### Dependence of the density of states at the Fermi level of TiMo (Cmmm) on pressure

The pressure is sought at which TiMo (Cmmm) has a density of states at the Fermi level of 1.100 states/eV per atom, with a tolerance of 0.005 states/eV per atom. Calculations with PBE in GPAW 26.7.0 decide the question. Runs can be performed at 0, 4, 8, 12 and 16 GPa, and at no other setting.

A first calculation at 0 GPa returns 1.223 states/eV per atom.

With 4 GPa, the next run gives 1.179 states/eV per atom. This setting was chosen because the first run, made at the outermost available setting, gave a value above the target, which leaves settings on one side only.

From the last two runs a linear estimate gives about 11.2 GPa, so the next run is at 12 GPa, the nearest setting to it. It returns 1.110 states/eV per atom.

Since the value approached the target without reaching it, the setting is moved further, to 16 GPa, giving 1.083 states/eV per atom.

No available setting meets the tolerance. The target 1.100 states/eV per atom lies between the results for 12 GPa and 16 GPa, which are neighbouring settings, but neither result is close enough. The closer of the two is 12 GPa, with 1.110 states/eV per atom. Linear interpolation between the two results reaches the target at about 13.5 GPa.